This report tracks a search: we vary the share of Ge replaced by Si for Ge3Sn3N8 (Imm2) until its lattice parameter a reaches 6.08 Å within 0.01 Å, calculating with HSE06 in the unnamed code. We restrict the search to 0, 33.3, 66.7 and 100 %, since the setup allows runs at these settings only.

At 66.7 %, the first calculation yields 5.97 Å. Too low so far. To learn which way to go, we add a run at 33.3 %, which gives 6.02 Å.

We move in the right direction but fall short, so the next run is at 0 %, further on. It yields 6.08 Å. The value is close enough to 6.08 Å, so no further runs follow.